Mean nearest-neighbour distance of Al2GaInP4 (R3m) as a function of biaxial strain in the (10-10) plane

At what biaxial strain in the (10-10) plane does the mean nearest-neighbour distance of Al2GaInP4 (R3m) come to 2.441 Å, within 0.001 Å? Calculations with GFN1-xTB in tblite 0.8.0 answer this. The computed data cover only the settings -0.75, 0, +0.75 and +1.5 %.

At 0 % the result is 2.426 Å.

The value so far is too low. Since stretching a crystal usually moves its atoms apart, the next run uses +1.5 %, which gives 2.442 Å.

The target of 2.441 Å is thus met within the tolerance.